Which of the 10 films that contain silicon has a work function of 4.42 eV? A result within 0.06 eV is accepted, and the work function is obtained for each candidate separately from LDA calculations in Quantum ESPRESSO. Earlier calculations provide the mean nearest-neighbour distance for every candidate, as given in the following table.

\begin{tabular}{lrrr}
\hline
candidate & crystal structure & film & mean nearest-neighbour distance (Å) \\
\hline
Ta2Si(101) & I4/mcm & 3.9 Å & 2.56 \\
BaSi2(11-20) & P6/mmm & 10.2 Å & 2.70 \\
TiSi2(001) & Fddd & 6.3 Å & 2.51 \\
Zr2Ti3Si5(010) & – & 10 Å, Zr at the surface & 2.61 \\
Ba3La2Si10(11-20) & – & 10 Å, La at the surface & 2.68 \\
TiVSi4(010) & Amm2 & 6.9 Å & 2.42 \\
LaSi(001) & Pnma & 11.9 Å & 2.74 \\
CoNiSi4(11-20) & R-3m & 3.7 Å & 2.26 \\
Pt2SiGe(100) & Pmn2\_1 & 7.2 Å & 2.39 \\
VSi2(001) & Fddd & 6.2 Å & 2.45 \\
\hline
\end{tabular}

For films that contain silicon, earlier results indicate that the work function is mostly smaller where the mean nearest-neighbour distance is larger. This trend is used in choosing the next candidate.

The first candidate is CoNiSi4(11-20), and its work function is found to be 4.93 eV. A value above the target calls for a crystal with a larger mean nearest-neighbour distance. The choice falls on Pt2SiGe(100) (2.39 Å), which yields 5.08 eV. The result for Pt2SiGe(100) has moved away from the target, contrary to the rule of thumb, so the mean nearest-neighbour distance is evidently not all that matters. The search is nevertheless continued. Since the result exceeds the target, the next candidate should have a larger mean nearest-neighbour distance. Ta2Si(101) is chosen (2.56 Å), and 4.39 eV is obtained. The crystal sought has thus been found, after three runs.